### Biaxial strain in the (001) plane as a control of the mean nearest-neighbour distance in YScSi2O7 (C2)

For YScSi2O7 (C2), we seek the biaxial strain in the (001) plane giving a mean nearest-neighbour distance of 1.7362 Å, with a tolerance of 0.0006 Å, from CHGNet 0.3.0 calculations carried out in the chgnet package. Calculations are available only at -2, -1, 0, +1 and +2 %.

A first run at 0 % returns 1.7410 Å. The value so far is too high. Since stretching a crystal usually moves its atoms apart, the next run used -2 %, which gave 1.7346 Å. Since the results at -2 % and 0 % bracket the target, we run at -1 %, between the two, and obtain 1.7376 Å. Between -2 % and -1 %, two adjacent settings, the result passes through 1.7362 Å without either run falling within the tolerance. The search thus ends without a match. The nearest result, 1.7376 Å, belongs to -1 %, and interpolation places the target at about -1.5 %.

In order of execution, the runs are as follows.

| strain (%) | mean nearest-neighbour distance (Å) |
|---|---|
| 0 | 1.7410 |
| -2 | 1.7346 |
| -1 | 1.7376 |